# The strain along [100] under uniaxial stress at which HfTi5CN5 (Cm) reaches a target volume per atom

At which strain along [100] under uniaxial stress does HfTi5CN5 (Cm) have a volume per atom of 10.12 Å³, within 0.01 Å³? We answer this question with PET-MAD-S 1.6 calculations in UPET. The calculations are possible at -1, -0.5, 0, +0.5 and +1 % and at no other setting.

The first run, at 0 %, gives 10.06 Å³. So far the result is too low. We know that stretching a crystal usually gives it more volume. This points to +0.5 %, which yields 10.09 Å³. A straight line through the last two runs reaches the target at about +1.00 %. The nearest available setting is +1 %, which gives 10.12 Å³. This meets the target of 10.12 Å³ within the tolerance, and the search finishes after three runs.